**Selecting one of the elemental crystals by its elastic constant C12**

The aim is to find, among 11 elemental crystals, a crystal whose elastic constant C12 is 301 GPa within 9 GPa. Each candidate is calculated in turn with EAM in LAMMPS.

The table below gives the volume per atom of each candidate. All values come from earlier calculations.

| candidate | volume per atom (Å³) |
|---|---|
| Mg (P6_3/mmc) | 22.73 |
| Au (P6_3/mmc) | 17.01 |
| Re (fcc) | 14.79 |
| Zr (hcp) | 23.40 |
| Ag (hcp) | 17.00 |
| Pd (P6_3/mmc) | 14.77 |
| Mo (bcc) | 15.63 |
| Pt (hcp) | 15.07 |
| Ti (fcc) | 17.93 |
| Re (hcp) | 14.71 |
| Ru (fcc) | 14.31 |

Earlier results are available for elemental crystals. They show that the elastic constant C12 mostly falls as the volume per atom rises, so a larger volume per atom points to a lower elastic constant C12. This guides the selection. Starting with Mo, the result is 167 GPa. Since the value is too low, Re (hcp) is taken next for its smaller volume per atom of 14.71 Å³. The result is 300 GPa. This value is within the tolerance. The search ends with this crystal, after two runs.